**Search for the shear strain between [0001] and [1-100] that gives Te (P3_121) the wanted minimum direct gap**

At which shear strain between [0001] and [1-100] does the minimum direct gap of Te (P3_121) reach 0.52 eV, within 0.01 eV? This was determined with r2SCAN calculations in the unnamed plane-wave code. Only the settings 0, +1.5, +3 and +4.5 % were accessible in the calculations.

A value of 0.60 eV is obtained in the first run, at 0 %.

Here the opening run sat at a limit of the range and came out too high. The search therefore turns to the remaining side, where +3 % gives 0.52 eV.

The result meets the target of 0.52 eV within the tolerance, which ends the search.